Which of 13 crystals of two elements has an effective electron mass of 0.485 mₑ, within 0.020 mₑ? We calculated the effective electron mass one candidate at a time with GLLB-SC in GPAW. The crystal structures had been relaxed beforehand with PBE. Earlier calculations give the band gap of each candidate, listed below.

<table>
<tr><th>candidate</th><th>band gap (eV)</th></tr>
<tr><td>AlP (zinc blende)</td><td>2.831</td></tr>
<tr><td>MgF2 (rutile)</td><td>12.457</td></tr>
<tr><td>Cs2O (R-3m)</td><td>3.554</td></tr>
<tr><td>MgTe (rock salt)</td><td>1.803</td></tr>
<tr><td>MgTe (zinc blende)</td><td>4.379</td></tr>
<tr><td>LiCl (NiAs type)</td><td>10.284</td></tr>
<tr><td>Y2O3 (P-3m1)</td><td>7.512</td></tr>
<tr><td>GeO2 (P3_221)</td><td>5.986</td></tr>
<tr><td>MgO (rock salt)</td><td>7.920</td></tr>
<tr><td>AgCl (rock salt)</td><td>2.423</td></tr>
<tr><td>AlSb (wurtzite)</td><td>1.840</td></tr>
<tr><td>Ge3N4 (Fd-3m)</td><td>2.971</td></tr>
<tr><td>Li3Sb (Fm-3m)</td><td>1.663</td></tr>
</table>

For crystals of two elements, earlier results show a larger effective electron mass mostly where the band gap is larger, so this trend guides the search.

Starting with AgCl, we obtain 0.290 mₑ. The value is below the target, and the next candidate therefore has a larger band gap. For GeO2, with 5.986 eV, the result is 0.475 mₑ. This is within the tolerance, so the crystal sought has been found after two runs.